The share of Hf replaced by Nb is varied until the density of states near the Fermi level of Hf2TeSe2S (sheet) comes to 0.154 states/eV per atom, within 0.010 states/eV per atom. The runs use PBEsol in CP2K. The crystal structures were relaxed beforehand with r2SCAN. The available settings are 0, 8.33, 12.5 and 25 %, and no others can be run.

At 8.33 %, the first value is 0.271 states/eV per atom. The result is too high, but a single run does not show the direction. The next run, at 25 %, gives 0.359 states/eV per atom. The last step went the wrong way. The next run is on the other side, at 0 %, and gives 0.152 states/eV per atom. That lies within the tolerance around the target of 0.154 states/eV per atom. The search stops here.